# Screening crystals that contain tantalum by minimum direct gap

Our goal is a minimum direct gap of 3.28 eV, within 0.10 eV, among 9 crystals that contain tantalum. We run r2SCAN in the unnamed plane-wave code on one candidate at a time. Earlier calculations give the formation energy for each of the candidates, as listed below.

| candidate | structure | formation energy (eV/atom) |
|---|---|---|
| TaIrGe | half-Heusler | -0.6985 |
| Sr2TaBiO6 | Pmm2 | -2.6154 |
| Ba2TaInO6 | P4/mmm | -2.9118 |
| Ba2ScTaO6 | P4/mmm | -3.4416 |
| Ta2S5 | C2/c | -0.9453 |
| Ba2LaTaO6 | C2/m | -3.3768 |
| SrTa2O6 | P-31m | -3.2601 |
| K2TaVO6 | P4/mmm | -2.5948 |
| TaCd2N3 | C2/m | -0.2845 |

For crystals that contain tantalum, earlier results suggest that the formation energy and the minimum direct gap move in opposite directions: a higher formation energy mostly means a smaller minimum direct gap. The choice of candidate follows this rule.

The first candidate is Ta2S5, and its minimum direct gap comes out as 0.77 eV. The value is below the target, so we go to a lower formation energy. SrTa2O6, with -3.2601 eV/atom, gives 4.95 eV. A straight line through the last two results puts the target at a formation energy of about -2.3353 eV/atom. Among the remaining candidates, K2TaVO6 comes nearest (-2.5948 eV/atom), and it gives 0.90 eV. Drawing a straight line through the last two points, we expect the target near a formation energy of -2.9858 eV/atom. We pick Ba2TaInO6 (-2.9118 eV/atom), the nearest remaining, and get 2.41 eV. The search stops here with no hit. Judging from the results and the selection rule, the formation energy of the wanted crystal should lie between -3.2601 eV/atom and -2.9118 eV/atom, and no candidate left on the list has a formation energy in that window. For reference, the nearest value came from Ba2TaInO6: 2.41 eV.